The aim was to find the pressure at which AlRh (CsCl type) has a lattice parameter a of 2.955 Å, to within 0.004 Å, using PET-MAD-S 1.6 calculations in UPET. Calculations are available only at 0, 5, 10 and 15 GPa, so the answer is limited to these settings.

A first calculation at 0 GPa yields 2.981 Å. The value so far is too high, and since pressure usually shortens the lattice parameters, the next run moved to 10 GPa, which gave 2.930 Å.

The last two runs, joined by a straight line, suggest roughly 5.1 GPa, and the nearest setting we could use, 5 GPa, yields 2.954 Å. The result falls within the tolerance, so no further runs are needed. In total the search took three runs.